The search described below seeks the biaxial strain in the (001) plane at which Ba2LaCu3O7 (Pmmm) has an in-plane stress of 2.00 GPa, within 0.30 GPa, with every run done with CHGNet 0.3.0 in the chgnet package. Runs are available at -1.6, -0.8, +0.8 and +1.6 % and at no other settings, which means the setting in question can only be one of these.

The first run, at -0.8 %, gives -1.58 GPa. It is known that more stretching needs more tensile stress. With the current value too low, this pointed the search toward +0.8 %, and the run there gave 1.42 GPa. Since the step was in the right direction yet too small, the next setting, +1.6 %, lies further on. It gives 2.92 GPa. Here the search stops short of success: the target 2.00 GPa lies between the results for +0.8 % and +1.6 %, with no setting in between, and neither result is within the tolerance. The closer one is +0.8 %, at 1.42 GPa, and linear interpolation suggests about +1.11 %.

For reference, the runs discussed so far are listed below in chronological order.

```
strain (%)  in-plane stress (GPa)
-0.8                        -1.58
0.8                          1.42
1.6                          2.92
```